The question here is which biaxial strain in the (001) plane gives NbVO4 (Cmmm) a volume per atom of 10.760 Å³, within 0.020 Å³, and we settled it with PBEsol calculations in VASP. The available runs are restricted to 0, +1, +2 and +3 %, and intermediate settings were not computed.

We started at +3 %, which gives 11.144 Å³.

It is known that stretching a crystal usually gives it more volume. As the value so far is too high, the search turned to +1 %, where the result was 10.887 Å³.

From a straight line through the two latest points, the target should lie at about 0.0 %. The closest setting, 0 %, gives 10.769 Å³.

That is close enough to the target, 10.760 Å³, and the search stops here after three runs.